# Setting the transverse strain of SiS2 (CdI2 type) by varying the strain along [11-20] under uniaxial stress

Calculations with rVV10 in the unnamed plane-wave code are used to find the strain along [11-20] under uniaxial stress at which SiS2 (CdI2 type) has a transverse strain of 0.21 %, to within 0.02 %. Calculations are available for -1, -0.5, +0.5 and +1 % only.

A first run at -0.5 % gives 0.11 %. The result is too low, and a crystal that is stretched in one direction usually shrinks across it. The next setting is therefore -1 %, for which 0.21 % is obtained. The target is thus met within the tolerance after two runs.